This search aimed to find, among 11 crystals of space group Pnma, one whose mean nearest-neighbour distance came within 0.020 Å of 1.979 Å. Each candidate was calculated in turn with MACE-MPA-0 using MACE.

For all candidates, the mean atomic mass had already been established. It is listed below.

\begin{tabular}{lr}
\hline
candidate & mean atomic mass (u) \\
\hline
YAlO3 & 33 \\
CaH2 & 14 \\
ScCoSi & 44 \\
FeP & 43 \\
TeO3 & 44 \\
BaCeO3 & 65 \\
CoAs & 67 \\
TiGe & 60 \\
CsBaI3 & 130 \\
Co2Ge & 63 \\
Y2O3 & 45 \\
\hline
\end{tabular}

In selecting candidates, I relied on the trend found earlier for crystals of space group Pnma: those with a higher mean atomic mass mostly showed a larger mean nearest-neighbour distance. The calculation for Y2O3, the first candidate, gave 2.290 Å. This was too high, so a crystal with a lower mean atomic mass was tried next: YAlO3, with a mean atomic mass of 33 u. It gave 1.992 Å. The search therefore ended with this crystal, which came within the tolerance of the target.